Search over pressure for a target Debye temperature in ScAs (rock salt)

The question was at which pressure the Debye temperature of ScAs (rock salt) reaches 447 K, within 2 K. We answered it with PBEsol calculations in VASP 6.6.1. Runs were only possible at 0, 5, 10 and 15 GPa.

A first run was made at 0 GPa and gave 415 K.

After the first run at the end of the range gave too low a value, the only settings left were on one side of it. We ran 10 GPa next. The result was 446 K. With that, the target was met and the search was closed.